For Zr2CoAg (Amm2), I searched for the biaxial strain in the (010) plane that gives a Fermi velocity of 2.153 ×10⁵ m/s within 0.005 ×10⁵ m/s, using calculations with LDA in CP2K. The atomic positions and cell shapes come from a relaxation that I had done before with PBE. The settings available to me were -1.5, -1, -0.5 and 0 %, and no others.

My first run, at -1.5 %, gave 2.246 ×10⁵ m/s. I began with the extreme setting, but the value it gave was too high. All remaining settings lay on one side of it. With -1 % I obtained 2.210 ×10⁵ m/s.

A linear estimate from the last two runs put the target at about -0.21 %. I could not use that value exactly, so I ran 0 % instead and obtained 2.154 ×10⁵ m/s. Because this result is within the tolerance of the target, I did not need any further runs.